Ta2CS (Amm2): setting the volume per atom by biaxial strain in the (001) plane

The question is which biaxial strain in the (001) plane brings the volume per atom of Ta2CS (Amm2) to 14.389 Å³, within 0.010 Å³. Calculations with MACE-MPA-0 in MACE answer it. Runs are possible only at 0, +0.8, +1.6 and +2.4 %.

Run one is at 0 %. It gives 14.302 Å³.

The value so far is too low. It is known that stretching a crystal usually gives it more volume. This points to +1.6 %. The run there gave 14.475 Å³.

Fitting a straight line to the last two points puts the target at about +0.80 %. The run at +0.8 %, the nearest option, gives 14.389 Å³.

This is close enough to 14.389 Å³. The search is complete.